# Screening crystals that contain nitrogen by band gap

The search covers 15 crystals that contain nitrogen and seeks a band gap of 1.96 eV, within 0.10 eV. Each step is one HSE06@PBE calculation in GPAW. Relaxation of the structures was done first, with PBEsol. For all candidates, the mean atomic mass is already available:

| candidate | mean atomic mass (u) |
|---|---|
| GaInB2N4 (P3m1) | 32.8 |
| Al6PN5 (Cm) | 21.9 |
| YAlN2 (C2) | 36.0 |
| Ga3NO3 (P6_3/m) | 38.7 |
| NbNO (P2_1/c) | 41.0 |
| AlGa2In2N5 (Imm2) | 46.6 |
| Ba3SrSi4N8 (Cm) | 45.3 |
| CaBe2N2 (I4/mcm) | 17.2 |
| GaAlN2 (R-3m) | 31.2 |
| Al2Ga3InN6 (P3m1) | 38.5 |
| Y3Sn6N11 (P4bm) | 56.7 |
| Ga4As2PN (Ama2) | 59.2 |
| RbReN2F2 (C2/c) | 56.3 |
| AlGaIn2N4 (P-42m) | 47.8 |
| YGaIn4N6 (P-3m1) | 58.5 |

Since earlier results for crystals that contain nitrogen mostly pair a higher mean atomic mass with a smaller band gap, the search is guided by the mean atomic mass. GaAlN2 is calculated first and gives 3.63 eV. To lower the result, the next crystal has a higher mean atomic mass: RbReN2F2, 56.3 u, giving 2.10 eV. Linear estimate from the last two results: mean atomic mass about 58.6 u. The nearest remaining candidate, YGaIn4N6 at 58.5 u, gives 1.52 eV. The result is below the target. A lower mean atomic mass is needed, so Y3Sn6N11 (56.7 u) comes next and gives 1.97 eV. That is the crystal we were looking for, found after four runs.